### Search among crystals that contain aluminium for a target density

Candidates: 14 crystals that contain aluminium. Wanted: a density of 5.788 g/cm³, allowing 0.200 g/cm³. Each is calculated in turn with PBE in CP2K 2026.2.

Each candidate's mean atomic mass, known beforehand, is listed below.

```
candidate            mean atomic mass (u)
MgTiAl2N4 (P-6m2)                   22.77
Ta3AlC4 (Cmmm)                      77.23
Ti3NbAl6Ni2 (P2/m)                  42.98
Ti3AlRh4 (Im-3m)                    72.78
AlIn5Sb3N3 (Pm)                     84.03
Al2GaIn3Sb4As2 (Cm)                 92.09
Al4AsPS3 (P-6m2)                    34.44
Al3Mo3Si2Ge (C2)                    55.29
GaAlAs2 (R3m)                       61.64
AlAg (C2/m)                         67.43
TaAl3 (I4/mmm)                      65.47
SrAl2Ga2 (P-3m1)                    56.21
Cs2AlCuBr6 (P4/mmm)                 83.58
Al5As2P3 (R3m)                      37.77
```

Past results for crystals that contain aluminium: where the mean atomic mass is higher, the density is mostly higher too. Choosing candidates on that basis.

Began with Al5As2P3 and got 2.854 g/cm³. Result below target. Next candidate TaAl3, whose mean atomic mass of 65.47 u is higher. It gives 6.839 g/cm³. A straight line through the last two results puts the target at a mean atomic mass of about 58.16 u. Nearest of those left is SrAl2Ga2, at 56.21 u, and it gives 3.773 g/cm³. Linear estimate from the last two results: target near a mean atomic mass of 62.30 u. Closest remaining candidate is GaAlAs2 (61.64 u). Result: 4.291 g/cm³. Stopping the search here. Judging by the results and the rule behind the search, the wanted mean atomic mass should lie between 61.64 u and 65.47 u, and there is no untried candidate in that range. Closest so far is TaAl3 at 6.839 g/cm³, against a target of 5.788 g/cm³.